## The effective hole mass of crystals that contain aluminium: selection of a crystal with the wanted value

The effective hole mass is calculated with PBEsol+D3 in SIESTA for one candidate at a time, until one of 10 crystals that contain aluminium gives 0.150 mₑ within 0.030 mₑ. The calculations were based on structures previously relaxed with PBEsol. Earlier calculations give the following values of band gap for the candidates.

```
candidate           band gap (eV)
AlGaInAs3 (Cm)               0.67
Al2GaAsP2 (Cm)               1.37
Al5As3P2 (R3m)               1.22
Al3In3As2P4 (Cm)             1.45
AlB2N3 (I-4m2)               3.02
AlGa2N3 (I-4m2)              2.49
Al3Ga2InP6 (Cm)              1.38
LaAl2BiO6 (P4/nbm)           2.88
Al3Ga2Sb4As (R3m)            0.33
AlIn2N3 (I-4m2)              0.62
```

In choosing among the candidates, use is made of the observation that, for crystals that contain aluminium, a larger band gap mostly goes with a larger effective hole mass.

For LaAl2BiO6, the first candidate, the effective hole mass comes out as 1.003 mₑ. This is too high, so a crystal with a smaller band gap is taken next: Al3Ga2Sb4As, with 0.33 eV. It gives 0.114 mₑ. A linear estimate from the last two results places the target near a band gap of 0.43 eV. The closest remaining candidate, AlIn2N3 at 0.62 eV, yields 0.213 mₑ. The search is recorded as unsuccessful after three runs. The band gap of the wanted crystal should lie between 0.33 eV and 0.62 eV, as inferred from the results and the rule that guided the search. Among the untried candidates, none has a band gap in that range. Of the computed crystals, Al3Ga2Sb4As came closest, at 0.114 mₑ.